**Locating a crystal with a given minimum direct gap among crystals of three elements**

A minimum direct gap of 0.6 eV is wanted, within 0.1 eV. The candidates are 10 crystals of three elements. Each is calculated in turn, with r2SCAN in VASP.

For each candidate, mean nearest-neighbour distance has already been calculated. The results are given in the table.

| candidate | structure | mean nearest-neighbour distance (Å) |
|---|---|---|
| GaAlN2 | Pmc2_1 | 1.9023 |
| CsCdF3 | cubic perovskite | 2.4296 |
| Zn2CdSe3 | Cmc2_1 | 2.4870 |
| LiNbO3 | C2/c | 1.9363 |
| NaInSe2 | I-42d | 2.6662 |
| Zn4Te3Se | P-43m | 2.5525 |
| AlBAs2 | Cm | 2.1963 |
| Sc2GaN3 | I4/mmm | 2.1495 |
| ScTaO4 | P2_1/c | 1.9938 |
| In2TeSe | Fmmm | 2.9014 |

For crystals of three elements, earlier results indicate that a larger mean nearest-neighbour distance mostly goes with a smaller minimum direct gap. The candidates are chosen with this in mind. For CsCdF3, taken first, a minimum direct gap of 5.3 eV is found. Too high a value is found. Next comes In2TeSe, whose mean nearest-neighbour distance is larger, at 2.9014 Å. The result is 0.2 eV. Too low a value is found. Next comes NaInSe2, whose mean nearest-neighbour distance is smaller, at 2.6662 Å. The result is 2.0 eV. The search ends without a match. From the results so far and the search rule, the wanted crystal should have a mean nearest-neighbour distance between 2.6662 Å and 2.9014 Å. No untried candidate falls in this range. The closest result was obtained for In2TeSe, at 0.2 eV.